The question here is at which biaxial strain in the (001) plane the mean nearest-neighbour distance of Ni3PtSi4 (Pm) reaches 2.3061 Å, within 0.0007 Å. We answer it with PBEsol calculations in VASP. Only a fixed set of settings is available for runs, namely -0.75, 0, +0.75 and +1.5 %.

At 0 %, the first calculation gives 2.3000 Å. The value so far is too low. Since stretching a crystal usually moves its atoms apart, the next setting to try is +0.75 %, and it gives 2.3039 Å. Drawing a straight line through the last two results puts the target near +1.17 %. We run the closest setting, +1.5 %, and get 2.3076 Å. No setting hits the target here. +0.75 % and +1.5 % sit next to each other and their results bracket 2.3061 Å, yet both miss the tolerance. The nearest one is +1.5 %, at 2.3076 Å, and interpolating linearly between them puts the target at roughly +1.20 %.